# Screening crystals that contain niobium for a wanted density of states near the Fermi level

Among 13 crystals that contain niobium, we search for one with a density of states near the Fermi level of 0.26 states/eV per atom within 0.04 states/eV per atom, calculating each candidate separately with PBE in Quantum ESPRESSO.

The table below lists the mean nearest-neighbour distance of every candidate, taken from earlier calculations.

| candidate | structure | mean nearest-neighbour distance (Å) |
|---|---|---|
| NbMnO4 | I-4m2 | 2.000 |
| NbCr2 | cubic Laves | 2.601 |
| NbC | NiAs type | 2.285 |
| Hf3NbN4 | Pm-3m | 2.257 |
| TaNbN2 | Pmm2 | 2.226 |
| Zr2Nb2N3 | I4/mmm | 2.184 |
| Nb2MoN3 | P-3m1 | 2.189 |
| TiNb2CN2 | I4mm | 2.154 |
| TaNbCoRu5 | Pmm2 | 2.700 |
| Nb3Ge | Pm-3n | 2.655 |
| Cs3NbAl2Si3 | P-62m | 3.001 |
| TaNbSe8 | P422 | 2.599 |
| TiNbB2 | Amm2 | 2.113 |

The next candidate was chosen using a trend from earlier results for crystals that contain niobium: a larger mean nearest-neighbour distance mostly goes with a higher density of states near the Fermi level.

1. Starting with TaNbCoRu5, the calculated density of states near the Fermi level is 1.15 states/eV per atom.
2. Because this is too high, we move to a smaller mean nearest-neighbour distance and calculate NbMnO4, whose mean nearest-neighbour distance is 2.000 Å. This gives 0.25 states/eV per atom.

The result matches the target of 0.26 states/eV per atom within the tolerance, so this crystal is the one sought.